Calculations with rSCAN in VASP are used to find which of 10 crystals of space group P4/mmm has a density of states near the Fermi level of 0.08 states/eV per atom. Candidates are taken one by one, and a deviation of up to 0.02 states/eV per atom is accepted. The structures come from an earlier relaxation with PBE. The known mean atomic masses of the candidates are listed below.

```
candidate,mean atomic mass (u)
ZrTiN2,41.78
Mn6Ga2CN,49.51
Ba2TiVO6,46.95
Sr2FeNiO6,38.58
WMoN2,76.95
Ca2LiInO4,33.24
Ba2ZrVO6,51.28
MnNi6Pt,75.27
Hf2SN,100.76
Ba2HfVO6,60.01
```

Previous results for crystals of space group P4/mmm suggest a link: a higher mean atomic mass mostly comes with a higher density of states near the Fermi level. The choice of candidates follows this. The first candidate is MnNi6Pt. Its density of states near the Fermi level comes out as 1.04 states/eV per atom. Too high. The search moves to a lower mean atomic mass and takes Ca2LiInO4 (33.24 u). Its result is 0.09 states/eV per atom. This is the crystal the search was aiming for.